**Screening crystals that contain fluorine by mean nearest-neighbour distance**

Among 14 crystals that contain fluorine, we look for a mean nearest-neighbour distance of 1.4621 Å within 0.0200 Å, running SevenNet-l3i5 calculations in SevenNet 0.13.0 for one candidate at a time.

Each candidate comes with a known mean atomic mass, listed below.

<table>
<tr><th>candidate</th><th>mean atomic mass (u)</th></tr>
<tr><td>GaH3NF3 (Aem2)</td><td>18</td></tr>
<tr><td>Nb4TlO5F (P4/mmm)</td><td>61</td></tr>
<tr><td>La2HSeSF (P-6m2)</td><td>68</td></tr>
<tr><td>DyBi2O4F (P4/mmm)</td><td>83</td></tr>
<tr><td>Pb2ClOF (Cmme)</td><td>97</td></tr>
<tr><td>YOF (half-Heusler)</td><td>41</td></tr>
<tr><td>RbAgGeF6 (P3m1)</td><td>42</td></tr>
<tr><td>ZnCd2F6 (P-3m1)</td><td>45</td></tr>
<tr><td>CsRbClF (P4mm)</td><td>68</td></tr>
<tr><td>La2HSeSF (P3m1)</td><td>68</td></tr>
<tr><td>BaNaVF6 (P312)</td><td>36</td></tr>
<tr><td>K2OsBrF5 (I4mm)</td><td>49</td></tr>
<tr><td>Rb2KScF6 (I4/m)</td><td>37</td></tr>
<tr><td>SrHF (half-Heusler)</td><td>36</td></tr>
</table>

Among crystals that contain fluorine, a higher mean atomic mass mostly goes with a larger mean nearest-neighbour distance, according to earlier results. The search uses this to pick candidates. First we calculate Rb2KScF6 and obtain 2.2745 Å. To bring the value down, we take GaH3NF3, a crystal with a lower mean atomic mass of 18 u. The result is 1.4723 Å. This crystal is the one the search looks for, so it ends here.